Target density of FePb2BiO6 (Fm-3m): search over pressure

Runs with PBEsol in VASP determine at which pressure the density of FePb2BiO6 (Fm-3m) comes to 10.065 g/cm³, within 0.020 g/cm³. No settings other than 0, 2.5, 5 and 7.5 GPa are available for runs.

The search starts at 0 GPa, with a result of 9.559 g/cm³. So far the result is too low, and because pressure raises the density, the search moves to 2.5 GPa: 9.738 g/cm³. A straight line through the last two runs reaches the target at about 7.1 GPa. The nearest available setting, 7.5 GPa, gives 10.056 g/cm³. This meets the target within the tolerance. The search ends after three runs.